I search for the biaxial strain in the (001) plane at which the in-plane stress of TaNbRu2 (P4/mmm) comes to 2.43 GPa, accepting a deviation of 0.50 GPa. Each run is an optB88-vdW calculation in VASP. I can only carry out calculations at -1.6, -0.8, +0.8 and +1.6 % and at no other setting.

At -0.8 % I obtain -2.44 GPa. +0.8 % is the next setting I try, because the value is too low and more stretching needs more tensile stress. It yields 2.52 GPa. This is within the tolerance, so the search ends here after two runs.